### Matching a wanted volume per atom among crystals of space group P2/m

The search covers 12 crystals of space group P2/m, looking for one with a volume per atom of 12.1 Å³, within 0.5 Å³. Each candidate is calculated separately with PBEsol in VASP 6.6.1. The mean atomic mass of every candidate is already known and listed below.

| candidate | mean atomic mass (u) |
|---|---|
| Mg7ZnO8 | 22.7 |
| TaVSe5 | 89.5 |
| MnFeCoNi | 57.1 |
| Sc2GaInN4 | 41.3 |
| NbRe3 | 162.9 |
| InCuAu2Sn4 | 130.9 |
| Zr2CrMo5N8 | 51.6 |
| Hf2GeSnO8 | 56.4 |
| ScAl2GaN4 | 28.1 |
| NaLi2F3 | 15.6 |
| ZrHf2TiO8 | 52.0 |
| Ti8Si5Ge3 | 46.3 |

Among crystals of space group P2/m, a higher mean atomic mass has mostly gone with a larger volume per atom in earlier results, and the search uses this to pick candidates.

For TaVSe5, the first candidate, the result is 26.9 Å³.

The result is too high. Aiming lower, we pick a candidate with a lower mean atomic mass, namely NaLi2F3 with 15.6 u, and obtain 9.6 Å³.

A linear estimate from the last two results points to a mean atomic mass near 26.3 u. The closest remaining candidate is ScAl2GaN4, with 28.1 u, and its result is 9.3 Å³.

Against the rule of thumb, ScAl2GaN4 takes us further from the target. The mean atomic mass is evidently not the only thing that counts, and the search continues. Since the result is too low, the search turns to Zr2CrMo5N8, whose mean atomic mass is higher at 51.6 u. Its result is 10.1 Å³.

The value is below the target, so the next choice is Hf2GeSnO8, with a higher mean atomic mass of 56.4 u, and it gives 11.6 Å³.

This is the crystal the search was looking for, found after five runs.